The question here is which share of In replaced by Ga sets the lattice parameter b of In4AsP3 (Amm2) to 8.056 Å, within 0.030 Å, and we answer it with PET-MAD-S 1.6 calculations in UPET. Only the settings 0, 25, 50, 75 and 100 % are open to calculation.

At 75 %, the first run yields 7.964 Å. The value is too low. With only one run we cannot tell the direction, so we try 25 % as well and obtain 8.270 Å. A linear estimate from the last two runs places the target near 60 %. We run at 50 %, the closest setting available, and obtain 8.062 Å. The value falls within the tolerance, and the search concludes here.